### Search over strain along [010] under uniaxial stress for the uniaxial stress of Si6GeSn (Amm2)

At which strain along [010] under uniaxial stress does the uniaxial stress of Si6GeSn (Amm2) reach −1.622 GPa, within 0.200 GPa? Calculations with GFN1-xTB in tblite 0.8.0 answer this. Runs are available only at -1.6, -0.8, +0.8 and +1.6 %.

Starting at +1.6 % gives a value of 1.658 GPa. So far the value was too high. The next setting, −0.8 %, lies on the side indicated by the fact that more stretching needs more tensile stress. Its result was −0.799 GPa.

A linear estimate points to roughly −1.60 %, so the next run is at the nearest setting, −1.6 %. It gives −1.703 GPa. The target of −1.622 GPa is met within the tolerance, and the search is complete.

The table below lists all runs described above, in the order in which they were made.

| strain (%) | uniaxial stress (GPa) |
|---|---|
| 1.6 | 1.658 |
| −0.8 | −0.799 |
| −1.6 | −1.703 |